### Finding a crystal with a given maximum zone-centre phonon frequency without LO shift among crystals that contain manganese

We search 9 crystals that contain manganese for one with a maximum zone-centre phonon frequency without LO shift of 208.59 cm⁻¹, within 20.00 cm⁻¹. One candidate at a time is calculated with SevenNet-0+D3(BJ) in SevenNet 0.13.0. The table below lists the volume per atom for each candidate. These values come from earlier calculations.

\begin{tabular}{lr}
\hline
candidate & volume per atom (Å³) \\
\hline
CsLiMn3O6 (C2) & 13.555 \\
MnZnCd2Te4 (Cm) & 31.738 \\
Mn2Cd2Te3Se (Cm) & 30.933 \\
KLiMn3O6 (C2) & 12.302 \\
MnCdTe2 (R3m) & 32.398 \\
MnCdS2 (R3m) & 23.082 \\
MnCdSe2 (R3m) & 26.756 \\
RbLiMn3O6 (C2) & 12.735 \\
RbKMnF4 (I4mm) & 17.550 \\
\hline
\end{tabular}

For crystals that contain manganese, earlier results give a useful rule: when the volume per atom is larger, the maximum zone-centre phonon frequency without LO shift is mostly lower. The choice below follows this rule. We start with MnZnCd2Te4, which gives 185.96 cm⁻¹. This is too low, so the next candidate should have a smaller volume per atom. We take Mn2Cd2Te3Se, whose volume per atom is 30.933 Å³. It gives 219.71 cm⁻¹. This crystal meets the target of 208.59 cm⁻¹ within the tolerance. The search ends here, after two runs.